# Candidates from crystals that contain titanium with a required shear modulus

This search goes through 11 crystals that contain titanium to find one with a shear modulus of 58.01 GPa within 3.00 GPa. The calculations use MEAM in LAMMPS 22 Jul 2025, one crystal at a time.

Earlier calculations provide the mean nearest-neighbour distance for every candidate, as summarised below.

| candidate | structure | mean nearest-neighbour distance (Å) |
|---|---|---|
| TiN | rock salt | 2.119 |
| TiNi3 | Cu3Au type | 2.569 |
| TiAl4Ni | Amm2 | 2.696 |
| TiV | R-3m | 2.827 |
| Ti3Al2Ni3 | Pm | 2.520 |
| TiNi | CsCl type | 2.570 |
| Ti7V | P-6m2 | 2.853 |
| Ti3Ni5 | Amm2 | 2.493 |
| TiAl2Ni3 | P-3m1 | 2.474 |
| TiCo | CsCl type | 2.530 |
| Ti5Co11 | P4mm | 2.507 |

In earlier results for crystals that contain titanium, crystals with a larger mean nearest-neighbour distance were mostly found to have a lower shear modulus. This is taken into account when selecting the next candidate.

A first calculation, for TiV, yields 25.04 GPa. Since the value is too low, the next candidate is TiNi, with a smaller mean nearest-neighbour distance of 2.570 Å. Its result is 56.84 GPa. This crystal therefore meets the requirement, which completes the search.